### A chosen refractive index at 193 nm for Ba2BiSbO6 (R-3), reached by varying the biaxial strain in the (0001) plane

The aim is to find the biaxial strain in the (0001) plane at which Ba2BiSbO6 (R-3) has a refractive index at 193 nm of 2.33, to within 0.02. The runs use r2SCAN (shifted to the G0W0@HSE06 gap) in VASP 6.6.1. The choice is limited to -1, -0.5, 0, +0.5 and +1 %. Settings in between can't be run.

The search begins at 0 %, with a result of 2.42. The value is above the target. To see which way the setting acts, we try +1 % and get 2.25. Going by a straight line through the last two results, the target should be near +0.53 %. At +0.5 %, the nearest setting, we get 2.32. That matches 2.33 within the tolerance, so no more runs are needed.